# Looking through crystals that contain palladium for a suitable density of states at the Fermi level

There are 8 crystals that contain palladium to choose from, and the one wanted has a density of states at the Fermi level of 0.209 states/eV per atom, to within 0.010 states/eV per atom. Its density of states at the Fermi level is found by calculations with LDA in VASP, done for one candidate after another.

The table below lists the known mean atomic mass for each of the candidates.

| candidate | structure | mean atomic mass (u) |
|---|---|---|
| AuPdSb | P4/nmm | 142 |
| Pd3Ir | P-6m2 | 128 |
| NiPdGe2 | Pmn2_1 | 78 |
| CoPd2Si6 | Immm | 49 |
| Al2PdRu | P4/mmm | 65 |
| NiPdSi2 | Pmn2_1 | 55 |
| NiPdSn2 | Pmn2_1 | 101 |
| AgPd | WC type | 107 |

Previous results for crystals that contain palladium indicate that the density of states at the Fermi level is mostly higher where the mean atomic mass is higher. This relation guided the search. The first calculation is for CoPd2Si6 and gives 0.185 states/eV per atom. The result lies below the target, so Al2PdRu is tried next, as its mean atomic mass is higher (65 u). It gives 0.202 states/eV per atom. The result is within the tolerance, which means this crystal is the answer, found after two runs.